The search seeks, among 10 crystals of two elements, one with a minimum direct gap of 3.88 eV to within 0.20 eV, calculating each candidate in turn with DD-r2SCANH in VASP. Before these calculations, the structures were relaxed with HSE06.

Each candidate's mean atomic mass, known in advance, is given below.

```
candidate           mean atomic mass (u)
CdSe (wurtzite)                    95.69
MgS (P4_2/mnm)                     28.18
CdS (wurtzite)                     72.23
ZrO2 (fluorite)                    41.07
SiGe (zinc blende)                 50.36
Al2O3 (R-3c)                       20.39
KN3 (R-3m)                         20.28
GeSe2 (I-42d)                      76.86
SnO2 (Fd-3m)                       50.24
ZrO2 (rutile)                      41.07
```

Among crystals of two elements, a higher mean atomic mass has mostly gone with a smaller minimum direct gap in earlier results. The choice of candidates follows this rule. KN3 is taken first and gives 8.05 eV. Too high, so the search turns to a higher mean atomic mass, choosing SiGe (50.36 u), which gives 2.49 eV. To raise the result, ZrO2 (fluorite), with a lower mean atomic mass of 41.07 u, is calculated next: 5.86 eV. A straight line through the last two results puts the target at a mean atomic mass of about 46.53 u. Of those left, SnO2 (Fd-3m) comes nearest (50.24 u) and gives 5.10 eV. The results so far and the search rule place the sought crystal at a mean atomic mass between 50.24 u and 50.36 u, but none of the remaining candidates falls in this range. The closest result, 5.10 eV, was obtained for SnO2 (Fd-3m).